### Searching among crystals of three elements for a chosen maximum zone-centre phonon frequency without LO shift

Which of these 9 crystals of three elements has a maximum zone-centre phonon frequency without LO shift of 1053.3 cm⁻¹, within 30.0 cm⁻¹? To find out, we calculate the maximum zone-centre phonon frequency without LO shift candidate by candidate, with LDA in the unnamed code. Each candidate comes with a known mean atomic mass, listed here.

```
candidate,mean atomic mass (u)
TaNbC2 (P-6m2),74
SiSn3C4 (P-43m),54
HgPbS2 (R-3m),118
Al3AsP2 (P3m1),36
PdGeAs (half-Heusler),85
InMo3S3 (P6_3/m),71
H4NF (P6_3mc),6
AlRu2Mo (Heusler),81
ZrHfC (Pmn2_1),94
```

For crystals of three elements, earlier results suggest a simple trend: the mean atomic mass and the maximum zone-centre phonon frequency without LO shift tend to move in opposite directions, so a higher mean atomic mass mostly means a lower maximum zone-centre phonon frequency without LO shift. We let this trend guide the search. For InMo3S3, the first crystal we calculate, the maximum zone-centre phonon frequency without LO shift is 369.7 cm⁻¹. That lies below the target, so we look for a lower mean atomic mass. The choice is Al3AsP2, whose mean atomic mass is 36 u, and the result is 439.4 cm⁻¹. We are below the target, and a crystal with a lower mean atomic mass comes next: H4NF, at 6 u. Its result is 3057.7 cm⁻¹. At this point the search has found no crystal that fits. The wanted mean atomic mass should lie between 6 u and 36 u, as the results and the guiding rule indicate, and no candidate left to try lies in that range. Across three runs, the closest value was 439.4 cm⁻¹, for Al3AsP2.